# Selecting from crystals that contain tin by band gap

The task is to find, among 11 crystals that contain tin, a crystal with a band gap of 1.039 eV, within 0.050 eV. The band gap is computed for one candidate after another, using mBJ in VASP 6.6.1. Before these calculations, all structures had been relaxed with rev-vdW-DF2.

We already have the mean atomic mass for each crystal. It is shown in the table.

| candidate | structure | mean atomic mass (u) |
|---|---|---|
| ZnSnO2 | P2_1/m | 54.02 |
| GeSnO2 | P4/nmm | 55.83 |
| GeSnS2 | Pma2 | 63.86 |
| ZrPtSnSe6 | R3 | 97.65 |
| Sn3SO6 | P2_1/m | 48.42 |
| CdSnO2 | Cm | 65.78 |
| SnSe | Cmcm | 98.84 |
| SnS | Cmcm | 75.38 |
| ZnSnO2 | P4/nmm | 54.02 |
| CdSnO2 | P4mm | 65.78 |
| GeSnS2 | P4mm | 63.86 |

Earlier results give us a guide for crystals that contain tin. In them, the mean atomic mass and the band gap mostly move in opposite directions. So a higher mean atomic mass points to a smaller band gap.

First we take SnS. Its band gap is 0.648 eV. The result falls short of the target. The next candidate should have a lower mean atomic mass. We take CdSnO2 (Cm), whose mean atomic mass is 65.78 u, and obtain 1.034 eV. The value matches the target within the tolerance. This crystal is the one sought, found after two runs.